The target is a maximum zone-centre phonon frequency without LO shift of 512.3 cm⁻¹ for Si3Ge (R3m), with a tolerance of 2.0 cm⁻¹. We vary the biaxial strain in the (0001) plane and compute each setting with PET-OMat-S in UPET 0.3.1. Runs are possible only at -3, -1.5, 0, +1.5 and +3 %, and the search therefore stays within this set.

Starting at -1.5 %, we find 499.3 cm⁻¹. The result falls short of the target. We test +1.5 % to learn which way the value moves and get 470.0 cm⁻¹.

The last two runs define a line that meets the target at roughly -2.8 %. We take the nearest setting, -3 %, and get 512.3 cm⁻¹. The run at -3 % yields 512.3 cm⁻¹, which lies within the tolerance. The search ends after three runs.